# Crystals of space group Pm: screening by density

Target: a density of 5.298 g/cm³ (within 0.200 g/cm³) among 10 crystals of space group Pm. Candidates are calculated one at a time with PBEsol using VASP. The mean atomic mass is already known for each candidate:

```
candidate   mean atomic mass (u)
NaTlH2O2                   43.56
TiCdH2O4                   28.29
PdPt2RuGe4                111.02
LiNbAlBiO6                 43.18
AlGa2BAs4                  59.62
Zr3Ta5Si8                  87.69
Ge3SnS4                    58.10
YGa2BN4                    36.90
NiPdIr2Si4                 82.74
TaPSe2O2                   66.98
```

Among crystals of space group Pm, a higher mean atomic mass has mostly gone with a higher density in earlier results. The choice of the next candidate relies on this, within crystals of space group Pm only.

1. A first calculation for LiNbAlBiO6 yields 6.096 g/cm³.
2. The next candidate, YGa2BN4, has a lower mean atomic mass of 36.90 u and gives 5.371 g/cm³.

With this result the crystal meets the target of 5.298 g/cm³, after two runs in all.